An ionisation energy to order: choosing from films that contain selenium

The task: find among 12 films that contain selenium one whose ionisation energy is 4.76 eV, within 0.06 eV. I worked through the candidates one at a time with LDA in Quantum ESPRESSO 7.5. I used crystal structures that had already been relaxed with PBE.

The table below lists the band gap for every candidate, taken from earlier calculations.

| candidate | crystal structure | film | band gap (eV) |
|---|---|---|---|
| PbSe(110) | rock salt | 19.8 Å | 0.202 |
| Zr5Se2O8(001) | – | 14 Å, Se at the surface | 1.602 |
| Pb2TeSe(11-20) | R-3m | 9.0 Å | 0.962 |
| Mg2SeS(11-20) | R3m | 8.3 Å | 2.727 |
| Cd2SeS(11-20) | – | 8 Å, Se at the surface | 1.601 |
| Pb2SeS(11-20) | R-3m | 8.6 Å | 1.165 |
| Li4SeS(11-20) | R-3m | 8.3 Å | 3.145 |
| Si4SeO7(010) | – | 9 Å, Se at the surface | 0.580 |
| CdSe(110) | – | 9 Å, Se at the surface | 1.166 |
| Cd2TeSe(110) | – | 9 Å, Te at the surface | 1.042 |
| Cd3TeSe2(110) | – | 13 Å, Te at the surface | 0.715 |
| Hg2SeS(11-20) | P3m1 | 8.7 Å | 0.761 |

For films that contain selenium, earlier results show a clear tendency: a larger band gap mostly comes with a higher ionisation energy. I let this guide the choice. The first candidate is Li4SeS(11-20), and its ionisation energy comes out as 5.47 eV. The result is above the target, so I picked Zr5Se2O8(001), whose band gap is smaller at 1.602 eV. It gives 6.44 eV. Against the rule of thumb, the result for Zr5Se2O8(001) drifted away from the target. The band gap alone does not decide, and I went on. Since the value is too high, I chose PbSe(110), with a band gap of 0.202 eV, which is smaller. The result is 4.79 eV. With this, the search is over: this crystal is the one I was after.